Which biaxial strain in the (001) plane brings the minimum optical phonon frequency of AlNi (CsCl type) to 315.53 cm⁻¹? We accept results within 0.80 cm⁻¹. Each run is done with the unnamed code at the r2SCAN level. Only the settings -1.5, -0.75, +0.75 and +1.5 % are available for runs.

We start at -0.75 %. The result is 312.99 cm⁻¹. We are below the target. With one point the direction is unclear, so the next run is at +0.75 %. It yields 304.02 cm⁻¹. A linear estimate from the last two points puts the target near -1.17 %. We run -1.5 %, the closest setting. It gives 315.10 cm⁻¹. That is close enough to 315.53 cm⁻¹. We stop after three runs.